The candidates are 14 crystals of space group R-3m, and the target is a transverse speed of sound of 1.9 km/s, within 0.1 km/s. Calculations with SevenNet-0 in SevenNet treat them one at a time.

The table below lists the volume per atom of every candidate, taken from earlier calculations.

```
candidate	volume per atom (Å³)
CoW	13.4
Mg4Zn3O7	9.9
Hf6TaC7	12.4
CsNaF2	20.2
Y3InN4	14.4
YGa4N5	10.8
Na2V3Cl8	24.1
Co5Cu3	11.4
Ti4CrN5	9.6
KAsO2	14.4
Na2Sn2O3	18.6
LuScTe2	26.6
Zr3GeO8	10.9
Al4AsP3	16.7
```

Within crystals of space group R-3m, those with a larger volume per atom have mostly shown a lower transverse speed of sound in earlier results, and the selection follows this rule.

The first candidate is Zr3GeO8, with a transverse speed of sound of 3.6 km/s. A value that is too high calls for a larger volume per atom, so CsNaF2, whose volume per atom is 20.2 Å³, is calculated next, giving 1.6 km/s. A straight line through the last two results puts the target at a volume per atom of about 18.8 Å³. Of the remaining candidates, Na2Sn2O3 comes nearest with 18.6 Å³ and gives 1.9 km/s. This is the crystal that matches 1.9 km/s, found after three runs.